### Picking a crystal by electron affinity among films with (11-20) faces

The question is which of 12 films with (11-20) faces has an electron affinity of 4.14 eV, within 0.08 eV. I calculated the electron affinity with PBEsol in VASP, one candidate at a time. Earlier calculations give the following band gap for the candidates:

| candidate | crystal structure | film | band gap (eV) |
|---|---|---|---|
| Al3SbAs2(11-20) | P3m1 | 10.3 Å | 0.5 |
| NaYSO(11-20) | P3m1 | 6.4 Å | 2.6 |
| MgZnCdO3(11-20) | P3m1 | 7.7 Å | 0.9 |
| CdSnP2(11-20) | P3m1 | 4.2 Å | 1.5 |
| MgCdSeS(11-20) | P3m1 | 6.2 Å | 2.3 |
| GaTlAsP(11-20) | P3m1 | 8.2 Å | 1.0 |
| Li2TaNbO6(11-20) | R-3 | 5.2 Å | 3.3 |
| Y2Al5In3N10(11-20) | – | 8 Å, Y at the surface | 1.5 |
| ZnCd2Te2Se(11-20) | P3m1 | 4.4 Å | 2.0 |
| Si2Ge(11-20) | P3m1 | 5.8 Å, H-capped | 1.4 |
| Sn2Pb3Se4S(11-20) | R3m | 4.2 Å | 1.3 |
| MgSiO3(11-20) | R3c | 9.7 Å | 3.6 |

Looking at earlier results for films with (11-20) faces, those with a larger band gap tend to have a smaller electron affinity. I used that to pick candidates.

Al3SbAs2(11-20) comes first, at 4.57 eV. That's above the target. Next is GaTlAsP(11-20), whose band gap is larger at 1.0 eV, and it gives 4.12 eV. This one meets the target of 4.14 eV, so the search ends here after two runs.